We need the biaxial strain in the (0001) plane that brings the mean nearest-neighbour distance of ScN (P6_3/mmc) to 2.1368 Å, within 0.0030 Å. Runs are made with PBE in VASP. Results can be obtained only for -1.5, -0.75, 0, +0.75 and +1.5 %.

First run, at 0 %: 2.1543 Å. The last result was too high. The next step follows because stretching a crystal usually moves its atoms apart. It is −1.5 %, which gives 2.1220 Å. A straight line through the last two runs reaches the target at about −0.81 %. The nearest available setting is −0.75 %. It gives 2.1382 Å. That meets the target of 2.1368 Å within the tolerance. No further runs are needed.

All runs are listed below in the order they were made.

```
strain (%)  mean nearest-neighbour distance (Å)
0                                        2.1543
−1.5                                     2.1220
−0.75                                    2.1382
```